**Search over pressure for the lattice parameter c of Sc3AlInN5 (R3m)**

Target for Sc3AlInN5 (R3m): lattice parameter c of 38.1604 Å, tolerance 0.0200 Å. The setting varied is pressure. Calculations use PET-MAD-S 1.6 in UPET. We can compute at 0, 2, 4 and 6 GPa, and at no setting in between.

The first calculation, at 6 GPa, returns 37.9477 Å. Current result: too low. Because pressure usually shortens the lattice parameters, 4 GPa is the setting to try next. The run gives 38.0586 Å. Drawing a line through the last two results gives about 2.2 GPa. At 2 GPa the result is 38.1742 Å. Close enough to the target of 38.1604 Å. Search finished.